At what share of V replaced by Ta does the formation energy of VCo2Ni (R-3m) reach -0.1917 eV/atom, to within 0.0060 eV/atom? In this example we answer that question with SevenNet-0 calculations in SevenNet. Runs are possible at 0, 33.3, 66.7 and 100 %, and at no other settings in between or beyond these.

Starting at 33.3 %, we obtain -0.2104 eV/atom. This is below the target. To see which way to move, we need a second run, so we try 0 % and get -0.1955 eV/atom. That falls within the tolerance, and the search is complete.